## Finding the biaxial strain in the (11-20) plane that gives Cs2SnI3Br3 (R3m) the in-plane stress we want

Which biaxial strain in the (11-20) plane gives Cs2SnI3Br3 (R3m) an in-plane stress of -0.481 GPa, to within 0.040 GPa? We find out by calculating with PET-MAD-S 1.6 in UPET. Here the calculations cover -2, -1, +1 and +2 % and no other settings.

We start at +2 % and get 0.362 GPa.

Right now we are too high. Here the physics helps: more stretching needs more tensile stress. That points us to -1 %, which gives -0.240 GPa.

The linear estimate from the last two runs puts the target at about -2.2 %. So we go to -2 %, the nearest setting we have, which gives -0.504 GPa.

We now hit -0.481 GPa within the tolerance, which finishes the search after three runs.